**In-plane stress of AuGe2SbTe5 (P3m1) as a function of biaxial strain in the (0001) plane**

At which biaxial strain in the (0001) plane does the in-plane stress of AuGe2SbTe5 (P3m1) reach 0.42 GPa, within 0.10 GPa? We answer this with calculations using PET-OMat-S in UPET. The available settings are -2, -1, +1 and +2 %. Values between them cannot be run.

The first setting tried is −1 %, which gives −0.51 GPa. The next run uses +2 % and gives 0.99 GPa. This choice follows from two facts: the value so far is too low, and more stretching needs more tensile stress.

A straight line through the last two runs reaches the target at about +0.9 %. The nearest available setting is +1 %, and it gives 0.49 GPa. This result is within the tolerance, and the search ends after three runs.